Determination of the shear strain between [010] and [100] at which Fe3Ni4Pd2Pt3 (Pmm2) reaches a target mean nearest-neighbour distance

This search determines the shear strain between [010] and [100] that brings the mean nearest-neighbour distance of Fe3Ni4Pd2Pt3 (Pmm2) to 2.5642 Å, within 0.0008 Å. Calculations use PET-OMat-S and are performed in UPET. Runs are available only at the following settings: 0, +1.12, +2.25 and +3.38 %.

The first run is made at 0 % and gives 2.5743 Å.

The first run used a setting at one end of the available range and gave a value above the target. Only settings on one side remain. The next run uses +2.25 % and gives 2.5642 Å.

The tolerance is met. No further runs are made.